## Finding the biaxial strain in the (11-20) plane that gives a target density for Ge3TeSeS (P3m1)

Question: at what biaxial strain in the (11-20) plane does the density of Ge3TeSeS (P3m1) reach 5.221 g/cm³, within 0.008 g/cm³? I answered this with PET-OMat-S calculations in UPET. The setting can only take the values -2.25, -1.5, -0.75 and 0 %.

First run, at 0 %: 5.168 g/cm³.

Current result: too low. Stretching a crystal usually lowers its density, so the correction points one way, and −0.75 % is the next run. It gives 5.226 g/cm³. That is within the tolerance of the target, so the search stops here after two runs.